Question: at which biaxial strain in the (001) plane does the volume per atom of FeB (Pnma) reach 8.050 Å³, within 0.020 Å³? Calculations with PBE in VASP 6.6.1 are used to find out. Runs can be done only at -2, -1, 0, +1 and +2 %.

Beginning with 0 %, the value comes out at 7.961 Å³. So far the value is too low. Known from physics: stretching a crystal usually gives it more volume. Next run uses +2 % and gives 8.165 Å³.

A straight line through the last two runs reaches the target at about +0.9 %. The nearest available setting is +1 %, which gives 8.061 Å³. That is within the tolerance of the target, so the search stops here.

In the order they were carried out, the runs were as follows.

```
strain (%)  volume per atom (Å³)
0                          7.961
2                          8.165
1                          8.061
```